## Target band gap: a search among crystals of three elements

Which of these 15 crystals of three elements has a band gap of 2.522 eV, to within 0.100 eV? We find out by calculating candidates one after another with WC in FLEUR. Before these calculations, the structures were relaxed with a different method, HSE06. We already have the mean atomic mass for all candidates, as shown in the table.

```
candidate  structure  mean atomic mass (u)
AlAgS2         I-42d                    50
MgSiO3          Cmcm                    20
IrSbSe         P2_13                   131
SrZrO3        I4/mcm                    45
Cs2PtCl6       Fm-3m                    75
Li9BiSb2        Immm                    43
ScBN2            R3m                    21
InBN2            R3m                    38
CaTiO3        I4/mcm                    27
SrCaO2        P4/mmm                    40
AgGaS2          P3m1                    60
Ca2GeO4       I4/mmm                    31
BePbN2         I-42d                    61
Cd2SeO         P-4m2                    80
Pb2Bi2O7       Fd-3m                    86
```

The choice is guided by earlier results for crystals of three elements, where a higher mean atomic mass usually came with a smaller band gap.

The first candidate is MgSiO3, and its band gap comes out at 5.134 eV.

Too high. Next is Cs2PtCl6, whose mean atomic mass is higher at 75 u, and it gives 2.123 eV.

Linear estimate from the last two results: a mean atomic mass of about 68 u. Among the candidates left, BePbN2 is closest (61 u) and gives 0.255 eV.

BePbN2 moved us further from the target, contrary to the rule of thumb. So mean atomic mass alone does not decide it, and we continue. We fell short, so the next pick has a lower mean atomic mass. That is ScBN2, with 21 u, giving 2.520 eV.

Done. ScBN2 gives 2.520 eV, close enough to 2.522 eV, and it took four runs.